One candidate at a time, PBEsol runs in VASP look for a crystal among 12 crystals of space group I-4 with an effective hole mass of 0.44 mₑ, within 0.10 mₑ.

The band gap of every candidate is known from earlier calculations and listed below.

\begin{tabular}{lr}
\hline
candidate & band gap (eV) \\
\hline
BaSrW2O8 & 4.414 \\
Ga4As2PN & 0.421 \\
Cd4TeSeS2 & 0.663 \\
ZnAgPS4 & 2.304 \\
GaAuSiSe4 & 1.065 \\
AlCdAgHgTe4 & 0.490 \\
AlCdSbS4 & 0.837 \\
Na2AlBSe4 & 2.540 \\
MgZn4O5 & 1.104 \\
Be2GeSnP4 & 0.762 \\
GeCS4 & 1.606 \\
LiZnPO4 & 4.185 \\
\hline
\end{tabular}

Since a larger band gap has mostly meant a larger effective hole mass for crystals of space group I-4 in earlier results, the next candidate is picked by its band gap.

First up is Cd4TeSeS2, at 0.21 mₑ.

To go up, the next choice is GaAuSiSe4, whose band gap of 1.065 eV is larger. It gives 0.27 mₑ.

A straight line through the two latest results reaches the target at a band gap of about 2.204 eV. Next is ZnAgPS4, the closest left at 2.304 eV, giving 0.72 mₑ.

Linear estimate: a band gap of about 1.533 eV. Nearest remaining candidate GeCS4 (1.606 eV), result 0.46 mₑ.

That matches the target of 0.44 mₑ, so this is the crystal sought, found after four runs.